We are looking for a crystal among 11 crystals that contain aluminium with a Young's modulus of 243.88 GPa, give or take 7.00 GPa. Each candidate is calculated in turn with PBEsol in VASP.

Here is the formation energy of each candidate, taken from earlier calculations.

```
candidate      structure  formation energy (eV/atom)
Al2CoNi             Cmmm                     -0.6399
ScAl2        cubic Laves                     -0.4916
HfAlCu      half-Heusler                     -0.2569
Al4Bi2SbP           Pmm2                     -0.0512
ScAl3O6               R3                     -3.2275
Al4SbAsP2           Pmm2                     -0.3797
Al2Ga3InN6            R3                     -0.8019
Al3As2N            I-4m2                     -0.4995
AlGaIn2O6          P-6m2                     -2.1007
Al3NiAg2          P4/mmm                     -0.2652
AlCd2AgTe4         I-42m                     -0.3358
```

Among crystals that contain aluminium, a higher formation energy has mostly gone together with a lower Young's modulus in earlier results, which helps guide the choice here.

1. Our first calculation is for ScAl2. The result is 174.60 GPa.
2. Since that falls short, we go for a lower formation energy. Al2Ga3InN6, with a formation energy of -0.8019 eV/atom, gives 251.56 GPa.
3. A linear estimate based on the last two results lands at a formation energy of about -0.7709 eV/atom. The nearest remaining candidate, Al2CoNi (-0.6399 eV/atom), gives 202.82 GPa.

After three runs, the search ends without a hit. The results and the search rule point to a formation energy between -0.8019 eV/atom and -0.6399 eV/atom for the crystal we are after, and no candidate left on the list sits there. Closest result: Al2Ga3InN6, with 251.56 GPa.